The question here is which biaxial strain in the (001) plane brings the density of K2MgH4 (I4/mmm) to 1.562 g/cm³, within 0.004 g/cm³. We answer it with PBE+D3(BJ) calculations in CP2K. Only 0, +1.2, +2.4 and +3.6 % are available as settings for the runs.

At 0 %, the first calculation comes out at 1.650 g/cm³. With the current value too high, we can use a simple physical fact. Stretching a crystal usually lowers its density. Following this, the search moves to +2.4 % and obtains 1.591 g/cm³.

The last two runs, joined by a straight line, reach the target at roughly +3.6 %. So the next run is at +3.6 %, the nearest setting available, giving 1.564 g/cm³. That is within the tolerance, so the search ends here after three runs.